We look for the strain along [100] under uniaxial stress that brings the minimum direct gap of Ta2O5 (C2/c) to 3.153 eV, allowing a deviation of 0.008 eV. The runs are WC calculations carried out in SIESTA. Calculations are available only at 0, +0.75, +1.5 and +2.25 %, so the answer has to be chosen from among these settings.

The first run, at 0 %, gives 3.267 eV. We started at one end of the available settings, and the value there is too high. Only the settings on the opposite side can help, so the next run uses +0.75 % and yields 3.214 eV. The linear estimate from the last two runs is about +1.61 %, so the next run is at the nearest available setting, +1.5 %. It gives 3.156 eV. That is close enough to the target, and the search is complete after three runs.